Let us ask at what pressure the density of TaSbO5 (I4mm) equals 4.877 g/cm³, allowing a tolerance of 0.010 g/cm³. The answer comes from calculations with SevenNet-0, made in SevenNet 0.13.0. Only a discrete set of settings can be examined here, namely 0, 1.5, 3, 4.5 and 6 GPa.

The first run, at 0 GPa, gives 4.816 g/cm³.

It helps here to recall that pressure raises the density. The value obtained so far is too low, so the next run uses 3 GPa, on the side this indicates, and yields 4.950 g/cm³.

Drawing a straight line through the last two results, we expect the target at about 1.4 GPa. The closest setting we can use is 1.5 GPa. It gives 4.883 g/cm³.

This is close enough to the target, and no further run is needed.